Which of these 9 sheets that contain platinum has a band gap of 0.83 eV, within 0.03 eV? The band gap is calculated with PBE+D3(BJ) in VASP 6.6.1, one candidate at a time.

Earlier calculations have already provided the mean nearest-neighbour distance for all candidates. They are:

```
candidate                   form  mean nearest-neighbour distance (Å)
Pt2Te2SeS               2 layers                                 2.58
Pt2TeSe     parallel, Se over Pt                                 2.53
HfPtSe2S2               2 layers                                 2.48
HfPtTe2S2               2 layers                                 2.53
Pt2TeSe2S               2 layers                                 2.53
HfPt3Se5S3              2 layers                                 2.47
HfPtS4                  2 layers                                 2.43
TaPtAs2Br2          single layer                                 2.59
HfPt3Se8            single layer                                 2.54
```

For sheets that contain platinum, earlier results point to a rule: a larger mean nearest-neighbour distance usually means a smaller band gap. That guides the choice of candidates.

The search begins with Pt2TeSe, at 0.00 eV. Since that is too low, we pick HfPtS4, whose mean nearest-neighbour distance is smaller at 2.43 Å. Its result is 1.00 eV. That is too high, so next comes a crystal with a larger mean nearest-neighbour distance: HfPt3Se5S3, at 2.47 Å. It gives 0.19 eV. No match this time. For the target (0.83 eV), the results and the selection rule point to a mean nearest-neighbour distance somewhere between 2.43 Å and 2.47 Å, and none of the candidates left to try lies there. Closest so far: HfPtS4, with 1.00 eV.